To establish the strain along [001] under uniaxial stress that gives In2TeS (Fmmm) a band gap of 0.162 eV, within 0.006 eV, a series of r2SCAN calculations is run in VASP 6.6.1. Calculations are available only at -0.8, 0, +0.8 and +1.6 %.

The first run, at 0 %, gives 0.202 eV.

The value lies above the target, but with only one point the direction in which to proceed is undetermined. A run at −0.8 % gives 0.164 eV. This satisfies the tolerance. The search therefore ends, having required two runs in total.